At what biaxial strain in its plane does the ionisation energy of GeSe (single layer) come to 4.760 eV, within a tolerance of 0.040 eV? Calculations with PBEsol in GPAW are used to find out. For this question the available runs cover -1.5, 0, +1.5 and +3 % only.

Starting at -1.5 %, the calculation gives 4.010 eV. The opening run sat at the end of the available range and fell short of the target. Only one direction is left to try, so 0 % follows, with a result of 4.313 eV. The last step went the right way but not far enough, so the next run is at +3 %, further on, and gives 4.749 eV. With this the result falls inside the tolerance, so no further runs are needed.

The following table gathers all of these runs in the order in which they were carried out.

```
strain (%)  ionisation energy (eV)
-1.5                         4.010
0                            4.313
3                            4.749
```